There are 15 candidates, all crystals of three elements. The goal is a band gap of 9.51 eV, with a tolerance of 0.20 eV. Calculations use HSEsol in VASP 6.6.1, one crystal at a time. Earlier calculations supply the mean nearest-neighbour distance for each candidate. The table below gives them.

| candidate | structure | mean nearest-neighbour distance (Å) |
|---|---|---|
| LiGaS2 | I-42d | 2.30 |
| GaCuSe2 | I-42d | 2.40 |
| ZnCdTe2 | Pmc2_1 | 2.67 |
| CsNa2As | Heusler | 3.31 |
| ZnBeS2 | Pmc2_1 | 2.15 |
| Zn3CdSe4 | P-4m2 | 2.47 |
| MgAuSb | half-Heusler | 2.78 |
| KMgF3 | cubic perovskite | 2.14 |
| GaCuS2 | I-42d | 2.28 |
| Hg2SeS | P-4m2 | 2.57 |
| CdSnP2 | I-42d | 2.51 |
| ZnBeTe2 | Pmc2_1 | 2.48 |
| CoSiGe | half-Heusler | 2.33 |
| CsNa2Bi | Heusler | 3.51 |
| ZnGeAs2 | I-42d | 2.43 |

For crystals of three elements, mean nearest-neighbour distance and band gap tend to move in opposite directions. Earlier results show a larger mean nearest-neighbour distance mostly paired with a smaller band gap. This steers the choice.

1. CsNa2Bi is calculated first. It gives 0.60 eV.
2. That is too low. The next candidate has a smaller mean nearest-neighbour distance: KMgF3, at 2.14 Å. It gives 9.55 eV.

This crystal meets the target of 9.51 eV. The search stops.